Reaching a target band gap for Ga2AsP (P2_1/m) by adjusting the share of Ga replaced by Al

Which share of Ga replaced by Al gives Ga2AsP (P2_1/m) a band gap of 0.45 eV? We accept any result within 0.01 eV. To find out, we run LDA calculations in CP2K 2026.2. All structures had been relaxed in advance. That relaxation used HSE06, a different method. Only the following settings can be chosen for a run: 0, 25, 62.5, 75 and 100 %.

First we try 25 %. We obtain 0.40 eV.
The result is below the target. We do not yet know the direction to move. We try 75 % and get 0.43 eV.
We moved in the right direction, but not far enough. The next run is further on, at 100 %. It gives 0.45 eV.
That is what we wanted. The target of 0.45 eV is reached within the tolerance, and the search ends after three runs.